### Screening crystals of space group P1 that contain sulfur by band gap

Goal: a band gap of 1.835 eV, within 0.050 eV, among 9 crystals of space group P1 that contain sulfur. Candidates are calculated singly with r2SCAN+D3(BJ) in GPAW 26.7.0. Table: formation energy for each candidate, taken from earlier calculations.

```
candidate	formation energy (eV/atom)
Na6B2Se5S	-1.0119
TaNbS4	-1.2942
In4SeS3	-0.7323
GeSn3Se4S4	-0.4135
P8Se11S	-0.0850
Ge3SnSe4S4	-0.3907
ZrSn3Se3S5	-0.7926
ZrHfS4	-1.8976
GeSnSe2S2	-0.4025
```

For crystals of space group P1 that contain sulfur, earlier results link formation energy and band gap: where the formation energy is higher, the band gap is mostly larger. This trend guides the choice. First comes P8Se11S, whose band gap is 1.993 eV. Above the target: the next choice is Ge3SnSe4S4, with a lower formation energy of -0.3907 eV/atom, giving 1.818 eV. This crystal is the one sought, and the search ends.